Objective: find the biaxial strain in the (0001) plane at which the volume per atom of NbAu2 (P6/mmm) reaches 18.052 Å³ within 0.040 Å³. Each run is an r2SCAN calculation in VASP. Runs are available only at the following settings: 0, +1, +2 and +3 %.

At +1 %, the calculated value is 17.499 Å³. As stretching a crystal usually gives it more volume, a value that is too low indicates on which side to continue. The next run uses +3 % and yields 18.062 Å³. The result agrees with the target of 18.052 Å³ within the tolerance. The search is complete after two runs.